Goal: an entropy at 298 K of 14.4 J/(K·mol of atoms) (tolerance 0.1 J/(K·mol of atoms)) for HfB2 (P6/mmm), by adjusting the share of Hf replaced by Zr. Method: PET-OMAD-S in UPET. Calculations can be carried out at 0, 33.3, 66.7 and 100 % and at no other setting.

I began with a run at 100 %, which gave 12.7 J/(K·mol of atoms). I started at the end of the available range and got a value that was too low. That leaves only the settings on one side, and I continued with 66.7 %, which gave 13.5 J/(K·mol of atoms).

A straight line through the last two runs reaches the target at about 29 %. The nearest available setting is 33.3 %, which gave 14.4 J/(K·mol of atoms). The result lies within the tolerance of the target, so no further runs are needed.